Calculations with r2SCAN, performed in GPAW, were used to establish at which strain along [001] under uniaxial stress the mean nearest-neighbour distance of HfNbCr2Mo4 (P4/mmm) came to 2.7022 Å within a tolerance of 0.0005 Å. The calculations were restricted to -1, 0, +1 and +2 %, and no other settings were available.

A first calculation was carried out at +2 % and gave 2.7125 Å. The current value was too high, and because stretching a crystal usually moves its atoms apart, the search turned to the side this implied. At +1 % the result was 2.7089 Å. A linear estimate from the last two runs placed the target near -0.9 %. The run was made at the closest available setting, -1 %, and gave 2.7020 Å. This value satisfied the tolerance set for the target, and the search finished after three runs in total.